Finding the biaxial strain in the (100) plane that gives GeSnS4 (I-4) a chosen maximum zone-centre phonon frequency without LO shift

We want to find the biaxial strain in the (100) plane at which GeSnS4 (I-4) has a maximum zone-centre phonon frequency without LO shift of 391.16 cm⁻¹, give or take 0.40 cm⁻¹. To find it, we run HSE06 calculations in the unnamed code. The available settings are limited to 0, +1.5, +3 and +4.5 %.

The first run, at 0 %, gives 400.18 cm⁻¹.

The value from the first run, made at one end of the range of settings, is too high. The remaining candidates all lie on one side of it. Taking +1.5 % next, we get 397.17 cm⁻¹.

The last two runs, joined by a straight line, put the target at roughly +4.5 %. At +4.5 %, the closest setting to that, the result is 391.39 cm⁻¹.

The result falls within the tolerance, so the search is finished after three runs.